## Strain along [0001] under uniaxial stress needed for a chosen uniaxial stress in Sc2AlGaS6 (R3)

I want the strain along [0001] under uniaxial stress at which the uniaxial stress of Sc2AlGaS6 (R3) reaches 0.731 GPa, within 0.200 GPa. I calculate it with PET-OMAD-S+D3(BJ) in UPET. My choice is limited to -2, -1, +1 and +2 %.

I start at -1 %. It gives -0.770 GPa. So far the result is too low. I know that more stretching needs more tensile stress. That points to +2 %, and there I got 1.726 GPa. The last two points, joined by a straight line, put the target near +0.8 %. Closest available: +1 %. It gives 0.862 GPa. This result is within the tolerance, so no further runs are needed.

The table lists every run so far, in the order of execution.

| strain (%) | uniaxial stress (GPa) |
|---|---|
| -1 | -0.770 |
| 2 | 1.726 |
| 1 | 0.862 |